# Selecting one of the crystals that contain tin by its mean nearest-neighbour distance

Among 13 crystals that contain tin, we seek one whose mean nearest-neighbour distance is 2.79 Å, to within 0.03 Å. Each candidate is calculated in turn with LDA, using SIESTA. The table below gives the mean atomic mass of every candidate, which is known beforehand.

| candidate | structure | mean atomic mass (u) |
|---|---|---|
| InSn2N | P6_3/mmc | 92 |
| Si7Sn | P-4m2 | 39 |
| NiAg10PdSn4 | Fmm2 | 107 |
| HfGeSn2N4 | Cm | 68 |
| TaSnSe4 | P-6m2 | 103 |
| Si2Ge3SnN8 | P1 | 36 |
| ZnSnO2 | P2_1/m | 54 |
| GeSnSe2S2 | P2/m | 69 |
| CaSnO3 | R3m | 41 |
| InNi3Sn2 | P6/mmm | 88 |
| CdSn2As2 | R-3m | 100 |
| Fe3Sn | Cu3Au type | 72 |
| Cd2Sn2AsP3 | C2 | 79 |

For crystals that contain tin, earlier results indicate that the mean nearest-neighbour distance is mostly larger where the mean atomic mass is higher. The choice of candidate is guided accordingly.

The first calculation, for Si7Sn, yields a mean nearest-neighbour distance of 2.39 Å.

Since the value is too low, the next candidate should have a higher mean atomic mass. We choose GeSnSe2S2 (69 u), which gives 2.53 Å.

The result falls short of the target. We therefore turn to InNi3Sn2, whose mean atomic mass is higher at 88 u, and obtain 2.57 Å.

The value lies below the target, which points to a crystal with a higher mean atomic mass. For TaSnSe4, with 103 u, the result is 2.67 Å.

Too low a value calls for a higher mean atomic mass. The next candidate is NiAg10PdSn4, at 107 u, and it yields 2.78 Å.

The result matches the target of 2.79 Å within the tolerance, so this is the crystal we were looking for.